A target effective electron mass sought across crystals that contain caesium

This entry documents a search among 8 crystals that contain caesium for an effective electron mass of 0.374 mₑ (tolerance 0.020 mₑ), evaluating candidates individually with PBE+D3(BJ) in Quantum ESPRESSO. The crystal structures were relaxed beforehand with PBEsol.

The band gap of each candidate is known from earlier calculations and is listed below.

| candidate | structure | band gap (eV) |
|---|---|---|
| CsCl | rock salt | 5.04 |
| Cs2HgTe2 | Pbam | 1.82 |
| Cs4NaLiGa2Cl12 | R3m | 3.26 |
| Cs2HgSe2 | Pbam | 1.96 |
| Cs2NaGaCl6 | R-3m | 3.33 |
| Cs2O | R-3m | 1.00 |
| Cs2LiGaCl6 | R-3m | 3.17 |
| Cs2HgS2 | Pbam | 2.33 |

In earlier results for crystals that contain caesium, the effective electron mass was mostly larger when the band gap was larger. This tendency is used to select among the candidates.

Calculated first, Cs2NaGaCl6 has an effective electron mass of 0.771 mₑ.

To bring the result down, a crystal with a smaller band gap is chosen, namely Cs2O at 1.00 eV, and it yields 0.370 mₑ.

Cs2O gives 0.370 mₑ, which meets the target of 0.374 mₑ, after two runs.